At what biaxial strain in the (001) plane does the mean nearest-neighbour distance of LuBi2ClO4 (P4/mmm) reach 2.3717 Å, to within 0.0007 Å? We answer this with calculations using PET-OMat-S+D3(BJ) in UPET. Only the settings -1.5, -1, -0.5 and 0 % can be computed. Intermediate values are not available.

Starting at -0.5 %, the result is 2.3770 Å.

As the current value is too high and stretching a crystal usually moves its atoms apart, the search moves to -1 %. This gives 2.3720 Å.

We are within the tolerance, so the search is complete.